Adjustment of strain along [010] under uniaxial stress to reach a set volume per atom for HfTiN (Cmmm)

The aim was to find the strain along [010] under uniaxial stress at which the volume per atom of HfTiN (Cmmm) reached 13.866 Å³, within 0.020 Å³. This was determined by calculations with MACE-MPA-0 in MACE. Calculations could be carried out only at -2.4, -1.2, 0, +1.2 and +2.4 %.

The run at +1.2 % came first and gave 14.033 Å³. -1.2 % was tried next and gave 13.878 Å³. It had been chosen because the value was too high and because stretching a crystal usually gives it more volume. The result lay within the tolerance around the target of 13.866 Å³, so no further run was made.